### Finding a target density of states near the Fermi level among crystals of space group Imm2

Using CP2K with LDA, candidates from 9 crystals of space group Imm2 are calculated one by one until one has a density of states near the Fermi level of 0.22 states/eV per atom within 0.03 states/eV per atom.

From earlier calculations, each candidate has a known volume per atom:

```
candidate  volume per atom (Å³)
AlIn2As2N                 20.62
Cd2SnSeS2                 21.43
Mg2Cu3O5                  11.20
Si5GeC4                   11.57
Ti3MoN2                   11.91
Si2Ge2PbC                 18.90
Si3Ge3Sn4                 25.20
ScB3N4                     9.89
Zn2SnSeS2                 18.66
```

Among crystals of space group Imm2, earlier results show that a larger volume per atom mostly goes with a lower density of states near the Fermi level, and the choice follows this.

The first candidate is Cd2SnSeS2, and its density of states near the Fermi level comes out as 0.17 states/eV per atom.

That is too low, so a crystal with a smaller volume per atom is next: Si2Ge2PbC, whose volume per atom is 18.90 Å³. It gives 0.02 states/eV per atom.

Against expectation, Si2Ge2PbC lands further from the target. Clearly volume per atom alone does not decide, and the search continues. Since the result falls short of the target, Ti3MoN2 follows, with a smaller volume per atom of 11.91 Å³, and yields 0.67 states/eV per atom.

Above target, so the search moves to a larger volume per atom: Zn2SnSeS2 at 18.66 Å³ gives 0.21 states/eV per atom.

Target reached: Zn2SnSeS2 gives 0.21 states/eV per atom, close enough to 0.22 states/eV per atom, after four runs in all.